**Matching a target transverse speed of sound within crystals that contain boron**

Which of 14 crystals that contain boron reaches a transverse speed of sound of 4.32 km/s, within 0.09 km/s? PET-OMAD-S calculations in UPET test one candidate at a time.

The mean nearest-neighbour distance of every candidate is known from earlier calculations and listed below.

| candidate | structure | mean nearest-neighbour distance (Å) |
|---|---|---|
| YVB4 | Pmmm | 1.9695 |
| Ti3Ta3Si2B | P-62m | 2.5162 |
| InBO3 | R-3c | 1.5389 |
| B6Bi | R-3m | 1.8145 |
| YRu3B2 | P6/mmm | 2.3088 |
| Nb2BAs | P6_3/mmc | 2.3691 |
| Al2GaBP2N2 | Pm | 1.8666 |
| Ga3B2P5 | R3m | 2.1169 |
| AlB3N4 | P-43m | 1.6370 |
| GaBP2 | R3m | 2.0653 |
| Hf3TaB8 | P6/mmm | 2.0169 |
| RbBC7 | Amm2 | 1.6201 |
| V2B | CdI2 type | 2.0898 |
| InB2SbP2 | P3m1 | 2.1463 |

Since a larger mean nearest-neighbour distance has mostly meant a lower transverse speed of sound for crystals that contain boron in earlier results, the next candidate is picked by its mean nearest-neighbour distance. V2B comes first. Its transverse speed of sound is 3.14 km/s. The result is too low. Next comes B6Bi, whose mean nearest-neighbour distance is smaller (1.8145 Å). It gives 4.29 km/s. This is the crystal that was wanted, and the search ends.